Adjusting pressure to reach a target mean nearest-neighbour distance in Cd3Hg2Te5 (R3m)

For Cd3Hg2Te5 (R3m), the pressure is varied until the mean nearest-neighbour distance comes to 2.8530 Å within 0.0020 Å, with each run calculated by PBE in CP2K. The available settings are 0, 0.5, 1 and 1.5 GPa, and runs at settings in between are not possible.

The first run, at 0.5 GPa, gives 2.8638 Å. The value so far is too high. Because pressure usually brings the atoms closer together, the next run uses 1.5 GPa, which gives 2.8405 Å.

Next, 1 GPa is chosen as the setting nearest to 0.96 GPa, where a straight line through the last two runs meets the target. It gives 2.8518 Å. That is close enough to 2.8530 Å, and the search stops after three runs.

In the table that follows, each run described so far is listed in the order in which it was made.

```
pressure (GPa),mean nearest-neighbour distance (Å)
0.5,2.8638
1.5,2.8405
1,2.8518
```